Finding the biaxial strain in the (001) plane that gives Ti3Bi4O12 (C2/m) the effective electron mass I want

The question is at which biaxial strain in the (001) plane the effective electron mass of Ti3Bi4O12 (C2/m) reaches 0.646 mₑ, within 0.006 mₑ, and PBE calculations in VASP are used to find it. The calculations can only be done at -0.8, 0, +0.8 and +1.6 %, not at values in between.

Starting at +1.6 %, the calculation yields 0.662 mₑ.

The first run used the setting at the very end of the range, and its result was too high, so the search continued with the settings on the only side left, beginning with +0.8 %. It gave 0.647 mₑ.

That meets the target: at +0.8 % the value is 0.647 mₑ, after two runs in total.